**Selecting from crystals with the Heusler structure by minimum optical phonon frequency**

The task: find which of 15 crystals with the Heusler structure reaches a minimum optical phonon frequency of 59.1 cm⁻¹, within 5.0 cm⁻¹, calculating one candidate at a time with PET-OMat-S in UPET.

For each candidate, the mean nearest-neighbour distance is known from earlier calculations:

| candidate | mean nearest-neighbour distance (Å) |
|---|---|
| Ti2VPt | 2.70 |
| VCo2Si | 2.46 |
| MgIr2Ge | 2.66 |
| CaCdPt2 | 2.93 |
| Li2GdIn | 3.00 |
| Ca2HgSb | 3.32 |
| CuAgAu2 | 2.78 |
| AgAuPd2 | 2.78 |
| MnPt2Sn | 2.79 |
| Li2MgSn | 2.88 |
| VPd2Pb | 2.84 |
| TiAl2Ag | 2.77 |
| Co2NiGe | 2.45 |
| Cu2AgGe | 2.67 |
| CsNa2As | 3.38 |

For crystals with the Heusler structure, earlier results link a larger mean nearest-neighbour distance to lower values of minimum optical phonon frequency in most cases, which guides the choice of candidate. The search starts with Cu2AgGe: 119.4 cm⁻¹. This is above the target. A candidate with a larger mean nearest-neighbour distance should help, and Li2GdIn has one, at 3.00 Å. Its result is 99.9 cm⁻¹. This is more than the target, which points toward a larger mean nearest-neighbour distance. Ca2HgSb, with 3.32 Å, gives 69.0 cm⁻¹. The value is too high, so CsNa2As is tried next for its larger mean nearest-neighbour distance of 3.38 Å. It gives 56.6 cm⁻¹. The search therefore ends here with the crystal sought.